### Which of the crystals of space group I-4m2 that contain nitrogen has the wanted elastic constant C11

The question was which of 11 crystals of space group I-4m2 that contain nitrogen reaches an elastic constant C11 of 519 GPa within 20 GPa, and we answered it by calculating one candidate at a time with PBEsol in the unnamed code.

Earlier calculations provide the formation energy for the candidates, as summarised in the table.

<table>
<tr><th>candidate</th><th>formation energy (eV/atom)</th></tr>
<tr><td>TiAlN</td><td>-0.865</td></tr>
<tr><td>Ga3In2N5</td><td>-0.301</td></tr>
<tr><td>Hf2TiTaN4</td><td>-1.679</td></tr>
<tr><td>Zr2Mo2CN</td><td>-0.548</td></tr>
<tr><td>Zr2HfNbN4</td><td>-1.727</td></tr>
<tr><td>Ta2Mo2CN</td><td>-0.512</td></tr>
<tr><td>TiMoN</td><td>-0.946</td></tr>
<tr><td>ZrTiNb2N4</td><td>-1.530</td></tr>
<tr><td>GaIn2As2N</td><td>-0.034</td></tr>
<tr><td>AlGa2In2N5</td><td>-0.473</td></tr>
<tr><td>HfTi2TaN4</td><td>-1.698</td></tr>
</table>

In earlier results for crystals of space group I-4m2 that contain nitrogen, the elastic constant C11 was mostly lower where the formation energy was higher. The search uses this as a guide.

Starting with TiAlN, we obtain 192 GPa.

Since the result is too low, we chose Zr2HfNbN4, whose formation energy is lower at -1.727 eV/atom, and obtained 636 GPa.

Joining the last two results by a straight line suggests a formation energy of roughly -1.500 eV/atom. The closest remaining candidate is ZrTiNb2N4, at -1.530 eV/atom, which yields 659 GPa.

The result for ZrTiNb2N4 moved away from the target, against the rule of thumb, so the formation energy is clearly not all that counts. We continued the search nonetheless. Since the result is too high, we chose TiMoN, whose formation energy is higher at -0.946 eV/atom, and obtained 509 GPa.

The target, 519 GPa, is thus matched within the tolerance, and the search ends with this crystal after four runs.